# A search among crystals that contain sulfur for a chosen mean nearest-neighbour distance

I searched 10 crystals that contain sulfur for a mean nearest-neighbour distance of 2.6104 Å, allowing 0.0100 Å. The calculations were made with PBE in CP2K 2026.2, one candidate after another.

Each candidate's mean atomic mass, known in advance, is given below:

| candidate | structure | mean atomic mass (u) |
|---|---|---|
| Hg5Se2S3 | R3m | 126 |
| Hg2SeS | P-4m2 | 128 |
| Ge4SeS3 | Cmmm | 58 |
| MnGe3Se2S2 | Imm2 | 62 |
| Pb3SeS2 | P-3m1 | 127 |
| CdHgSeS | P3m1 | 106 |
| LuTaS4 | P-4m2 | 81 |
| Zn8TeSeS6 | Cm | 58 |
| Zn5PbS6 | P3m1 | 61 |
| TaNbS5 | Imma | 62 |

To choose the next candidate, I relied on earlier results for crystals that contain sulfur: those with a higher mean atomic mass mostly show a larger mean nearest-neighbour distance.

The first calculation, for LuTaS4, gave 2.5331 Å. The result being too low, the next candidate was CdHgSeS, which has a higher mean atomic mass (106 u). It gave 2.6161 Å. This is the crystal sought. The search took two runs in total.